Goal: a band gap of 0.9 eV, with a tolerance of 0.1 eV. Candidates: 10 crystals that contain zinc. Method: HSE06 in the unnamed code, one crystal per run. Candidates and their mean nearest-neighbour distance, from earlier calculations:

| candidate | structure | mean nearest-neighbour distance (Å) |
|---|---|---|
| Ca2ZnTe3 | P6_322 | 3.0932 |
| ZnCd2HgSe4 | Cm | 2.5684 |
| TaZn2N3 | Cmc2_1 | 1.9578 |
| ZnSiO3 | R3c | 1.8153 |
| ZnS | P6_3mc | 2.3489 |
| ZnGaAgSe3 | Cm | 2.4512 |
| ZnHgSe2 | Cm | 2.5244 |
| Zn2GaPN4 | I-4 | 1.7857 |
| Mg2ZnNiO4 | Pm | 1.9695 |
| Zr4Ti4ZnAg3 | I4mm | 2.8342 |

Earlier results for crystals that contain zinc show that a larger mean nearest-neighbour distance mostly goes with a smaller band gap. This guides the choice.

To begin, Zn2GaPN4 was calculated. It gives 3.9 eV. Too high. A crystal with a larger mean nearest-neighbour distance comes next: ZnHgSe2, at 2.5244 Å. It gives 0.9 eV. Done in two runs: this crystal is the one that was looked for.